## A target electron affinity among films that contain barium

The aim is an electron affinity of 0.9 eV (within 0.1 eV) among 14 films that contain barium. HSE06@PBE calculations in GPAW treat one candidate at a time. The structures used here come from relaxations with r2SCAN. As a starting point, the table below gives the band gap of each candidate from earlier calculations.

| candidate | crystal structure | film | band gap (eV) |
|---|---|---|---|
| BaSe(110) | rock salt | 13.9 Å | 2.544 |
| Ba3P4(010) | Fdd2 | 18.3 Å | 1.024 |
| BaTeS2(100) | P-42_1m | 3.6 Å | 1.781 |
| BaSrF4(100) | P4/nmm | 4.2 Å | 7.700 |
| BaCSNCl(010) | P2_1/m | 9.3 Å | 5.252 |
| BaO(001) | rock salt | 11.0 Å | 3.306 |
| BaWO4(001) | I4_1/a | 12.5 Å | 6.354 |
| BaCd2As2(10-11) | P-3m1 | 6.9 Å | 1.069 |
| BaCdSbF(100) | P4/nmm | 9.1 Å | 1.287 |
| Ba2YNbO6(110) | Fm-3m | 5.9 Å | 3.683 |
| BaS(11-20) | NiAs type | 4.4 Å | 3.470 |
| BaCl2(111) | fluorite | 4.2 Å | 6.353 |
| Ba2MgSO6(110) | Fm-3m | 11.0 Å | 3.001 |
| BaMgC2O6(11-20) | R-3m | 5.0 Å | 5.759 |

Among films that contain barium, a larger band gap has mostly gone with a smaller electron affinity in earlier results. The choice of candidates follows this trend.

For BaCSNCl(010), the first candidate, the calculated electron affinity is 1.2 eV. A larger band gap is needed, and BaCl2(111) (6.353 eV) is calculated next, returning 1.7 eV. With BaCl2(111), the rule of thumb based on band gap fails, and the result moves away from the target. The search continues. Since the value is too high, BaSrF4(100) is tried next, having a larger band gap of 7.700 eV. It yields 0.9 eV. Since this agrees with the target of 0.9 eV, the search ends with this crystal.